Which of 8 crystals of space group R3m has a minimum direct gap of 3.74 eV, within 0.08 eV? To answer this, PBE0 calculations in PySCF were run for one candidate at a time. The calculations used structures relaxed beforehand with PBEsol.

For all candidates, the mean atomic mass was known beforehand:

| candidate | mean atomic mass (u) |
|---|---|
| SiGe | 50.36 |
| Al2AsP | 39.96 |
| AlInAsP | 61.92 |
| Cd2TeSe | 107.85 |
| Zn2TeSe | 84.33 |
| Al2SbAs | 62.66 |
| AlAgS2 | 49.74 |
| BaTiO3 | 46.64 |

Earlier data on crystals of space group R3m linked a higher mean atomic mass with a smaller minimum direct gap in most cases. This relation, limited to crystals of space group R3m, directed the search.

For AlInAsP, the first candidate, the result was 2.20 eV.

Below target, so the search moved to a lower mean atomic mass: Al2AsP (39.96 u) gave 3.70 eV.

It matched 3.74 eV within the tolerance, which identified it as the crystal looked for. The search took two runs.